At which biaxial strain in the (0001) plane does TaWSi2C4 (P3m1) reach a volume per atom of 11.53 Å³, within 0.02 Å³? This is answered with r2SCAN calculations in VASP 6.6.1. Only the settings -2.4, -1.6, -0.8 and 0 % are available for calculation.

A first calculation at 0 % gives 11.93 Å³. The last result was too high. The relevant physical fact is that stretching a crystal usually gives it more volume. Accordingly, -1.6 % was chosen next. This run gave 11.66 Å³. A linear estimate gives about -2.37 %. The nearest setting that can be used is -2.4 %. It gives 11.53 Å³. This result matches the target of 11.53 Å³ within the tolerance. The search ends here, after three runs.

The following table gives every run described above, in the order of execution.

| strain (%) | volume per atom (Å³) |
|---|---|
| 0 | 11.93 |
| -1.6 | 11.66 |
| -2.4 | 11.53 |